Finding the biaxial strain in the (0001) plane at which BN (P6_3/mmc) reaches a target band gap

At which biaxial strain in the (0001) plane does the band gap of BN (P6_3/mmc) reach 5.350 eV, within 0.030 eV? We answer this with G0W0@PBEsol calculations in VASP. Before these calculations, all structures had been relaxed with r2SCAN+rVV10. The available settings are -4.5, -3, -1.5 and 0 %. Runs at any other setting are not possible.

The first run, at 0 %, gives 5.103 eV. The first run used the setting at one end of the range, and its result was too low. Only settings on one side remain. The next run uses −3 % and gives 5.407 eV. The runs at −3 % and 0 % bracket the target. The next run is at −1.5 %, in between. The result is 5.256 eV. The search ends without a match. The settings −3 % and −1.5 % are next to each other, and 5.350 eV lies between their results. Both miss the tolerance. −3 % comes closest, at 5.407 eV. Linear interpolation between the two gives about −2.4 %.

The table below lists all runs in the order they were made.

```
strain (%)  band gap (eV)
0                   5.103
−3                  5.407
−1.5                5.256
```